**Finding the pressure at which Cs2Pb2I3Cl3 (Pmm2) reaches a target lattice parameter b**

The task is to find the pressure at which Cs2Pb2I3Cl3 (Pmm2) has a lattice parameter b of 8.337 Å, to within 0.010 Å. Each run uses PBE in GPAW 26.7.0. Runs can only be done at 0, 0.5, 1 and 1.5 GPa. Nothing in between is available.

The search begins at 0 GPa, with a result of 8.558 Å. So far the result is too high. It is known that pressure usually shortens the lattice parameters. This points to 1 GPa as the next setting, and it gives 8.404 Å. The linear estimate from the last two runs puts the target near 1.44 GPa. We run at 1.5 GPa, the closest setting, and obtain 8.344 Å. This lies within the tolerance, and the search ends.